This search looks for an electron affinity of 4.22 eV, within 0.07 eV, among 10 films with (11-20) faces. Each candidate is calculated in turn with LDA in CP2K. We used structures relaxed previously with PBEsol. The following table lists the band gap of every candidate from earlier calculations.

| candidate | crystal structure | film | band gap (eV) |
|---|---|---|---|
| Ga3AlN4(11-20) | P3m1 | 7.9 Å | 1.904 |
| InTlS2(11-20) | R-3m | 5.8 Å | 0.725 |
| MgGeN2(11-20) | R3m | 4.8 Å | 0.603 |
| AlN(11-20) | wurtzite | 9.3 Å | 3.100 |
| Zn3Hg2SeS4(11-20) | – | 8 Å, Se at the surface | 1.453 |
| ZrSiC2(11-20) | R3m | 9.9 Å | 0.750 |
| In3AsP2(11-20) | P3m1 | 6.3 Å | 0.464 |
| AlInAsP(11-20) | R3m | 10.2 Å | 0.875 |
| GaInSbAs(11-20) | P3m1 | 4.3 Å | 1.388 |
| CdHg2S3(11-20) | P3m1 | 8.3 Å | 0.949 |

Earlier results for films with (11-20) faces show that a larger band gap mostly goes with a smaller electron affinity. This trend guides the choice of candidates.

We compute ZrSiC2(11-20) first and obtain 3.14 eV. The value lies below the target, so we move to a smaller band gap. In3AsP2(11-20) has 0.464 eV and gives 4.79 eV. We draw a straight line through the last two results. It places the target near a band gap of 0.563 eV. The nearest remaining candidate, MgGeN2(11-20) at 0.603 eV, gives 4.73 eV. The result is too high. We therefore pick a crystal with a larger band gap: InTlS2(11-20), at 0.725 eV. It gives 4.26 eV. This lies within the tolerance, so this crystal is the one looked for.